I looked for a crystal among 12 crystals that contain scandium with a band gap of 1.438 eV, give or take 0.200 eV. Each candidate was calculated in turn with B3LYP in VASP. All structures come from an earlier relaxation with LDA. I had the mean atomic mass for every candidate beforehand. Here it is:

```
candidate     structure  mean atomic mass (u)
ScInSe3        P6_3/mmc                    79
ScAl2InN4          Pmmm                    34
ScAlMgO4           Imma                    23
Sc2AlInN4          Pmmm                    36
ScAlGa2In2N6         P1                    44
ScAlN2            P-6m2                    25
ScAl2GaO6            R3                    26
ScInO3         P6_3/mmc                    42
MgSc2ZnAl2O8       Imm2                    26
ScTaO4            P-4m2                    48
ScAlGaInO6           R3                    35
Sc3InN4            Pmmm                    38
```

I chose the next candidate using a trend from earlier results for crystals that contain scandium: where the mean atomic mass is higher, the band gap is mostly smaller. I started with ScAlN2, which gives 3.519 eV. That is too high, so next is a crystal with a higher mean atomic mass: ScInO3, with 42 u. It gives 4.504 eV. For ScInO3 the value went the wrong way despite its mean atomic mass. The rule of thumb does not hold every time, and I carried on. To bring the value down I chose ScTaO4, with a higher mean atomic mass (48 u). It gives 4.464 eV. Since the result is above the target, I picked ScInSe3, with a higher mean atomic mass of 79 u. Its result is 1.348 eV. That is close enough to 1.438 eV, so the search ends with this crystal.